This section determines the pressure that gives Y2Al5BN8 (P3m1) a lattice parameter c of 20.61 Å, within 0.01 Å, from PET-OMat-S calculations in UPET. The available settings are limited to 0, 3, 6 and 9 GPa.

Our starting point is 3 GPa, with a result of 20.71 Å.

So far the result is too high. From physics, pressure usually shortens the lattice parameters. This points to 6 GPa, and the run gives 20.62 Å.

The result meets the target of 20.61 Å within the tolerance, so the search stops after two runs.